For Cs2SnI3Br3 (Fmm2), the biaxial strain in the (100) plane is varied until the density reaches 4.221 g/cm³ within 0.009 g/cm³. Each run is a PBE calculation in the unnamed code. No values are stored for settings other than -2.4, -1.2, 0, +1.2 and +2.4 %.

The search opens with a run at 0 %, which gives 4.170 g/cm³. So far the result is too low, and stretching a crystal usually lowers its density. This points to -1.2 % as the next setting. It gives 4.218 g/cm³. With the target of 4.221 g/cm³ met within the tolerance, the search ends.